## Finding the share of Au replaced by Mg at which AgAu2Pd (P2/m) reaches a target lattice parameter a

Question: at which share of Au replaced by Mg does the lattice parameter a of AgAu2Pd (P2/m) reach 4.8761 Å, within 0.0004 Å? Calculations with PET-OMAD-S in UPET answer it. Runs are possible only at 0, 6.25, 12.5 and 25 %.

The first try uses 25 % and yields 4.8646 Å.

The first run sits at an end of the available range, and its value is too low. This leaves settings on one side only. The next run uses 6.25 % and gives 4.8758 Å.

The value falls within the tolerance. No further run is needed.